To find the pressure at which LaAlGe (I4_1md) has a lattice parameter c of 14.7529 Å (within 0.0050 Å), calculations were run with r2SCAN using the unnamed plane-wave code. The data set contains runs for 0, 0.5, 1 and 1.5 GPa, and for no other settings.

The first setting tried is 1 GPa, and the result is 14.7221 Å.

So far the value is too low. It is known that pressure usually shortens the lattice parameters. This points to 0.5 GPa as the next setting, and the run there gives 14.7418 Å.

Drawing a straight line through the last two results puts the target near 0.22 GPa. The closest setting that can be used is 0 GPa, and it gives 14.7647 Å.

The search ends without a match. Of the available settings, 0 GPa and 0.5 GPa are neighbours, and their results fall on either side of 14.7529 Å. Neither lies within the tolerance. The nearer one is 0.5 GPa, at 14.7418 Å. Interpolating linearly between them gives about 0.26 GPa for the target.

The following table gives each of these runs in turn, in the same order as they were carried out.

| pressure (GPa) | c (Å) |
|---|---|
| 1 | 14.7221 |
| 0.5 | 14.7418 |
| 0 | 14.7647 |